To find the biaxial strain in the (001) plane that brings the mean nearest-neighbour distance of YAs (rock salt) to 2.91 Å within 0.01 Å, a series of PET-OMat-S calculations was run in UPET 0.3.1. Calculations are, however, available only at -4.5, -3, -1.5 and 0 %, so the answer must be drawn from these settings alone.

At -4.5 %, the calculation yields 2.78 Å.

Because stretching a crystal usually moves its atoms apart, a value that is too low indicates which side of the range to explore. The next run, at -3 %, yields 2.83 Å.

A linear estimate from the last two points places the target near -0.6 %, so the next run is at 0 %, the closest setting available. It gives 2.92 Å.

This agrees with the target of 2.91 Å to within the tolerance, and the search ends after three runs.

The runs described above are listed in the table below, in the order in which they were carried out.

| strain (%) | mean nearest-neighbour distance (Å) |
|---|---|
| -4.5 | 2.78 |
| -3 | 2.83 |
| 0 | 2.92 |